We now ask at which biaxial strain in the (0001) plane the minimum direct gap of AlGa2N3 (P3m1) reaches 1.934 eV, to within 0.020 eV, and we answer this with calculations using PBE in FLEUR. The geometries entering these calculations come from a prior relaxation with PBEsol. The calculations, however, can be carried out only at 0, +1, +2 and +3 %, so any answer has to come from among these settings.

Starting at 0 %, we obtain 2.354 eV. The first run was made at one end of the range of settings, and its value came out too high. Only settings on one side of it are left to try, so we turn next to +2 %, which gives 2.116 eV. By a linear estimate from the last two runs, the target should lie at about +3.5 %. The run at +3 %, the nearest setting available, gives 1.934 eV. This meets the target of 1.934 eV within the tolerance, which brings the search to an end.